The biaxial strain in the (111) plane that brings the mean nearest-neighbour distance of MnTe (zinc blende) to 2.7007 Å ± 0.0009 Å is sought, using PBEsol in GPAW. The available settings are limited to -1.5, -0.75, 0, +0.75 and +1.5 %. No other values can be run.

Starting at 0 % gives 2.6947 Å. Stretching a crystal usually moves its atoms apart. As the value is too low, +0.75 % is the next setting to try. It gives 2.6989 Å. Not far enough yet. A run further on, at +1.5 %, gives 2.7032 Å. Look at +0.75 % and +1.5 %. No other setting lies between them. The target of 2.7007 Å falls between their results. But both results miss the tolerance. So the search ends with +0.75 % as the closest, at 2.6989 Å. Drawing a straight line between the two results gives about +1.06 %.